Calculations with r2SCAN in VASP are used to find the biaxial strain in the (001) plane that brings the density of LuInAu2 (Heusler) to 14.155 g/cm³ within 0.020 g/cm³. Calculations are available only at the following settings: -3, -1.5, 0, +1.5 and +3 %.

At 0 %, the initial run gives 14.005 g/cm³. The value so far is too low. Since stretching a crystal usually lowers its density, the next run uses -3 %, which gives 14.164 g/cm³. This meets the tolerance, and the search is complete after two runs. If interpolated between the runs, exactly 14.155 g/cm³ would correspond to approximately -2.83 %.